**Lattice parameter a of Zr6NiTe2 (P-62m) as a function of share of Zr replaced by Hf**

We search for the share of Zr replaced by Hf that brings the lattice parameter a of Zr6NiTe2 (P-62m) to 7.6513 Å ± 0.0020 Å, using PET-OMAD-S in UPET 0.3.1. No settings other than 0, 5.56, 8.33 and 16.67 % can be run.

At 0 %, the first calculation yields 7.6558 Å. Too high a value from the first run, made at the outermost setting, leaves one side to search. Running 5.56 % next yields 7.6447 Å. The search ends without a match. The results at 0 % and 5.56 %, which are neighbours among the available settings, bracket 7.6513 Å, yet both fall outside the tolerance. 0 % comes closest, at 7.6558 Å. Linear interpolation puts the target near 2.3 %.